Which of these 12 crystals that contain silicon has an isotopically pure lattice thermal conductivity at 300 K of 179.85 W/(m K), give or take 20.00 W/(m K)? One candidate at a time, PBEsol calculations in GPAW answer that.

For each candidate, the Debye temperature is available from earlier calculations:

```
candidate    structure  elastic Debye temperature (K)
ZnSiN2            R-3m                          764.8
Si3C5            P-43m                         1276.5
Si7Ge            P-4m2                          564.8
Si5Ge3           P-43m                          480.8
TiSi2C3          I-4m2                          722.0
ZrSiC2            P3m1                          487.1
Si7Sn            I-42m                          500.3
Si2Ge         I4_1/amd                          494.2
SiC3             P-4m2                         1452.9
Si7SnC8          F-43m                          954.0
SiC        zinc blende                         1142.8
SiC           wurtzite                         1136.0
```

To pick the next candidate, it helps that earlier results for crystals that contain silicon show the isotopically pure lattice thermal conductivity at 300 K mostly rising with the Debye temperature: a higher Debye temperature tends to mean a higher isotopically pure lattice thermal conductivity at 300 K. First up is SiC3, which gives 245.92 W/(m K). Since the result is above the target, I picked Si3C5, with a lower Debye temperature of 1276.5 K, and got 258.05 W/(m K). Against expectation, Si3C5 lands further from the target, which shows that Debye temperature isn't the only factor. With the last result too high, SiC (wurtzite) follows (Debye temperature 1136.0 K, which is lower), and it gives 553.92 W/(m K). Here SiC (wurtzite) breaks the rule of thumb, moving away from the target, so more than Debye temperature matters. To bring the value down, ZrSiC2 is next, as its Debye temperature is lower (487.1 K). The result is 37.60 W/(m K). Drawing a straight line through the last two points, the target sits near a Debye temperature of 665.9 K. The closest remaining candidate is TiSi2C3 at 722.0 K, which gives 110.12 W/(m K). Based on a straight line through the previous two results, a Debye temperature of about 947.9 K should do it. That makes Si7SnC8 (954.0 K) the best choice left, and it gives 182.13 W/(m K). With that, the search is over, since this crystal meets the target within tolerance.